Finding the strain along the line at right angles to a shortest lattice vector under uniaxial stress that gives PbO (single layer) the wanted minimum direct gap

The goal is a minimum direct gap of 3.463 eV for PbO (single layer), within 0.005 eV. We change the strain along the line at right angles to a shortest lattice vector under uniaxial stress and calculate the minimum direct gap with HSE06, using VASP 6.6.1. Before these calculations, the structures were relaxed with a different method, PBE. Pick the setting from this list: 0, +1.5, +3 and +6 %. Other values cannot be run.

The search starts at 0 %, with a result of 3.362 eV. The first run used the setting at one end of the range, and its value is too low. Only settings on one side are left. The next run uses +1.5 %. It gives 3.369 eV. We keep going in the same direction. At +3 % we get 3.393 eV. A straight line through the last two points crosses the target near +7.4 %. The closest setting we can run is +6 %. It gives 3.465 eV. We are close enough to 3.463 eV now, so we stop. In total we made four runs.